This section determines, by PBE calculations in VASP, the share of S replaced by O that brings the Young's modulus of CaS (rock salt) to 184.58 GPa with a tolerance of 4.00 GPa. It should be borne in mind that the workflow permits runs at 0, 25, 75 and 100 % alone.

The search begins at 25 %, where the value is 106.85 GPa. Since the result falls short of the target and one run alone cannot indicate the direction, a second run at 100 % is made. This gives 182.93 GPa. This falls within tolerance, so the search is complete after two runs.